At which biaxial strain in the (001) plane does the minimum direct gap of Cs2PbCl6 (Fm-3m) come to 1.266 eV, within 0.001 eV? Calculations with PBEsol+D3(BJ) in PySCF answer this. The crystal structures were relaxed beforehand with PBEsol, a different method from the one used for these values. The settings that can be run are -2.4, -1.2, 0, +1.2 and +2.4 %, and nothing in between.

At 0 %, the first run gives 1.260 eV.

With the result below the target and only one run done, the direction is unclear. A run at -1.2 % gives 1.175 eV.

The direction has to be reversed, so the next run is at +1.2 %, which yields 1.266 eV.

This meets the target: at +1.2 % the value is 1.266 eV, close enough to 1.266 eV, after three runs in total.